Which of 15 crystals of four elements has an elastic constant C44 of 65 GPa, within 3 GPa? We calculate the elastic constant C44 one candidate at a time with PET-OMat-S in UPET.

The table shows the mean nearest-neighbour distance of every candidate, taken from earlier calculations.

```
candidate	structure	mean nearest-neighbour distance (Å)
CaBe2CS	P3m1	2.0299
Nb3Co2NiSi3	P3m1	2.3887
Al6Cu3PtRu2	P4/mmm	2.5980
Ba2YNbO6	Fm-3m	2.2483
BaNbMnAs2	I-4m2	2.7504
Ca2TiNiO6	P4/mmm	2.0437
Na2Re2AsP	P4mm	2.6424
LiScAuSn	F-43m	2.9044
MnAl2ReSi2	P-4m2	2.4829
HgPbTeSe	P3m1	2.8495
FeCoNiPb	F-43m	2.6459
MgCd5Te4Se2	P3m1	2.7737
Mn6FePtN2	P4/mmm	2.0784
Ba2MnMoO6	Fm-3m	2.1663
CoNi2RuSi8	R-3m	2.3455
```

The search relies on earlier results for crystals of four elements, in which a larger mean nearest-neighbour distance mostly comes with a lower elastic constant C44.

The first candidate is Ca2TiNiO6, and its elastic constant C44 comes out at 76 GPa. Too high. We therefore turn to Ba2MnMoO6, whose mean nearest-neighbour distance is larger at 2.1663 Å, and obtain 72 GPa. By linear estimate from the last two results, the target lies near a mean nearest-neighbour distance of 2.3809 Å. The closest remaining candidate, Nb3Co2NiSi3 at 2.3887 Å, gives 47 GPa. The linear estimate through the last two points is a mean nearest-neighbour distance of 2.2286 Å. The nearest candidate still open is Ba2YNbO6, with 2.2483 Å. The result is 66 GPa. This crystal is the one the search looks for, so it ends here.